Target: a minimum direct gap of 2.8 eV, within 0.1 eV, for one of 13 crystals of space group C2/m. Calculations are done one at a time with SCAN in VASP 6.6.1. Earlier calculations give the volume per atom of each candidate:

```
candidate  volume per atom (Å³)
Sr2SO5                     15.2
Pb2SO5                     15.3
Ba2TaBiO6                  15.7
Sn2SO5                     14.4
ScAl6GaN8                   8.8
Mg4HfSiO8                  10.5
SiGe2                      21.8
TaPb2BiO6                  14.9
Pb3Te2Se                   32.5
Ca2TaBiO6                  13.9
Ge3Te2Se                   24.8
YAl6GaN8                    9.3
Al6GaInN8                   9.0
```

Among crystals of space group C2/m, a larger volume per atom mostly goes with a smaller minimum direct gap, according to earlier results. The choice follows this.

1. First candidate: Al6GaInN8, with a minimum direct gap of 3.8 eV.
2. Since the value is too high, a crystal with a larger volume per atom is chosen next. This is Sn2SO5, with 14.4 Å³, and it gives 3.1 eV.
3. The last two results, joined by a straight line, point to a volume per atom of about 16.7 Å³. Taking Ba2TaBiO6, at 15.7 Å³, gives 2.8 eV.

Match found. The search ends with this crystal.